Among 11 crystals of two elements, one with a volume per atom of 21.922 Å³, within 0.600 Å³, is sought. Each candidate gets its own r2SCAN+SOC calculation in VASP 6.6.1.

For guidance, the known mean atomic mass of all candidates:

```
candidate    structure  mean atomic mass (u)
YN           rock salt                  51.5
TiO2          fluorite                  26.6
Si3As4           P-43m                  54.8
GePb       zinc blende                 139.9
YPb3        Cu3Au type                 177.6
SnS          rock salt                  75.4
InP        zinc blende                  72.9
HgS        zinc blende                 116.3
NbSe         NiAs type                  85.9
NbTe         NiAs type                 110.3
ScAl3       Cu3Au type                  31.5
```

The choice follows earlier results for crystals of two elements: those with a higher mean atomic mass mostly have a larger volume per atom as well.

Starting with HgS: 25.986 Å³.

The value lies above the target. A lower mean atomic mass is called for, and NbSe, at 85.9 u, gives 18.031 Å³.

A straight line through the last two results puts the target at a mean atomic mass of about 100.8 u. Of those left, NbTe comes nearest (110.3 u) and gives 21.831 Å³.

Close enough to 21.922 Å³, so this crystal is the one looked for.